## The biaxial strain in the (10-10) plane that gives Ni3Mo2P (P6_3/mmc) a chosen mean nearest-neighbour distance

The task is to find a biaxial strain in the (10-10) plane for Ni3Mo2P (P6_3/mmc). At that biaxial strain in the (10-10) plane, the mean nearest-neighbour distance should be 2.3992 Å, within 0.0020 Å. Calculations with PBEsol in VASP answer this. The settings at which a calculation may be performed are restricted to -2.25, -1.5, -0.75 and 0 %.

The search begins at 0 %. There the value is 2.4117 Å. So far the result was too high. It is known that stretching a crystal usually moves its atoms apart. That pointed to -1.5 % as the next setting. The run gave 2.3844 Å.

The last two runs give a straight line. That line hits the target at roughly -0.69 %. So the next run is at -0.75 %. It yields 2.3981 Å. This result is within the tolerance. In total the search used three runs.

Below is a summary of all runs. They follow the order in which they were carried out.

```
strain (%)  mean nearest-neighbour distance (Å)
0                                        2.4117
-1.5                                     2.3844
-0.75                                    2.3981
```